### Finding the pressure that gives MoP (WC type) the wanted lattice parameter a

Goal: find the pressure that brings the lattice parameter a of MoP (WC type) to 3.21 Å within 0.01 Å, using PBEsol calculations in VASP 6.6.1. Runs are available only at 0, 2.5, 5 and 10 GPa.

Starting point: 10 GPa, with a result of 3.16 Å. The value so far is too low. Since pressure usually shortens the lattice parameters, I moved to 2.5 GPa, which gave 3.19 Å. A linear estimate from the last two points puts the target near -2.5 GPa. I ran the closest setting, 0 GPa, and got 3.21 Å. 0 GPa meets the target with 3.21 Å, so the search ends after three runs.